Setting the pressure to hit a target mean nearest-neighbour distance for Ga2Fe3Co3C (P4mm)

The mean nearest-neighbour distance of Ga2Fe3Co3C (P4mm) should come to 2.1707 Å, within 0.0010 Å. I searched for the pressure that does this, using PET-OMat-S in UPET. Keep in mind that the settings are limited to 0, 1.5, 3, 4.5 and 6 GPa.

First I tried 0 GPa. The result was 2.1762 Å.

So far the value is too high. Since pressure usually brings the atoms closer together, the next setting should be 1.5 GPa. It gives 2.1702 Å.

This lies within the tolerance of the target. The search took two runs.